Which biaxial strain in the (001) plane brings the minimum direct gap of ZrSnPb2O6 (I4mm) to 2.447 eV? We accept anything within 0.009 eV. To find out, we run PBE in CP2K 2026.2. Nothing between the listed points is computed. The available settings are -0.5, 0, +0.5 and +1 %.

First try: 0 %. That gives 2.560 eV. Too high. With only one point, the direction is unclear. A second run at -0.5 % gives 2.622 eV.

From a straight line through the last two runs, the target sits at roughly +0.91 %. Running at +1 %, the closest option, gives 2.443 eV. This is close enough to 2.447 eV. We are done, after three runs.